Looking through crystals of space group I4/mmm for the transverse speed of sound we are after

Here is the question. Which of these 10 crystals of space group I4/mmm has a transverse speed of sound of 1.20 km/s, within 0.10 km/s? We calculate the transverse speed of sound one candidate at a time, with PBE in the unnamed plane-wave code. Before any run, we have the mean atomic mass of each candidate. It is listed below.

```
candidate    mean atomic mass (u)
Hf3CN2                       95.9
Na4MgTe2Cl2                  49.2
CuAgSn                       96.7
Ba2Hf2S5O                    80.8
Sc3In2N5                     43.5
Y2InTl5                     164.3
Sc3GaN4                      32.6
Pt5Rh3                      160.5
LiAuO                        73.3
BaMnBiSb                    130.8
```

Earlier results give us a hint for crystals of space group I4/mmm. Those with a higher mean atomic mass mostly have a lower transverse speed of sound. We let this guide the choice. First up is Ba2Hf2S5O, which gives 2.92 km/s. The value is above the target. Next comes a crystal with a higher mean atomic mass: BaMnBiSb, at 130.8 u. Its result is 1.84 km/s. Draw a straight line through the last two results. It puts the target at a mean atomic mass of about 160.4 u. Of the crystals left, Pt5Rh3 comes nearest, at 160.5 u. It gives 2.30 km/s. The result for Pt5Rh3 moved away from the target. That goes against the rule of thumb. So the mean atomic mass is not all that matters. Since the value is too high, the next crystal should have a higher mean atomic mass. The choice is Y2InTl5, at 164.3 u, and it yields 1.25 km/s. This is close enough to 1.20 km/s. So this crystal is the one we wanted.